For HfTiPb2O6 (Pmm2), we look for the biaxial strain in the (001) plane at which the strain normal to the plane comes to −0.621 %, within 0.100 %. Each run is a calculation with PBEsol in the unnamed plane-wave code. Calculations are available only at the following settings: -1, -0.5, +0.5 and +1 %.

At −0.5 %, the first calculation gives 0.770 %.

The value so far is too high. Since a crystal that is stretched in a plane usually gets thinner across it, the next setting should lie on the side this indicates, so we try +1 %. It gives −1.189 %.

Taking the last two runs and joining them with a straight line, we expect the target at roughly +0.57 %. The closest available setting, +0.5 %, gives −0.622 %.

The result lies within the tolerance, so no further runs are needed.